### Search among crystals of space group R-3m that contain oxygen for a target minimum direct gap

We have been working through 10 crystals of space group R-3m that contain oxygen to find one with a minimum direct gap of 1.2 eV, within 0.1 eV, by calculating the minimum direct gap of each candidate in turn with WC in FLEUR MaX-R8.1. The structures used here were relaxed beforehand with PBE.

The mean atomic mass of every candidate is already known and is listed in the table below.

```
candidate  mean atomic mass (u)
Zr3Hf2O10                  52.7
MgZn4O5                    36.6
MgZnO2                     30.4
Ti2O3                      28.7
LaCuO2                     58.6
Hf2Sn3O10                  58.2
LiCoO2                     24.5
Cs2Al2SO3                  50.0
Hf2Ti3O10                  44.0
Cs2Ga2SO3                  60.7
```

For crystals of space group R-3m that contain oxygen, previous results indicate that the minimum direct gap tends to be larger where the mean atomic mass is higher, and the choice of the next candidate followed this trend.

For Hf2Sn3O10, the first candidate, the minimum direct gap turned out to be 1.7 eV.

Since the value lay above the target, the next candidate was Zr3Hf2O10, which has a lower mean atomic mass of 52.7 u, and its calculation returned 3.6 eV.

The value for Zr3Hf2O10 went the wrong way, contrary to the rule we had assumed, so other influences besides the mean atomic mass must play a part. We kept searching. With the value above the target, we moved to LiCoO2, whose mean atomic mass of 24.5 u is lower, and found 1.0 eV.

Drawing a straight line through the two most recent results points to a mean atomic mass of roughly 26.7 u. Among the candidates left, Ti2O3 lies closest, at 28.7 u, and its calculation returned 0.5 eV.

Against our expectation, Ti2O3 took us further from the target, which shows that the mean atomic mass is not the only factor involved. The search went on nonetheless. With the value below the target, we moved to MgZn4O5, whose mean atomic mass of 36.6 u is higher, and found 1.2 eV.

The search therefore stopped with this crystal as the one being looked for.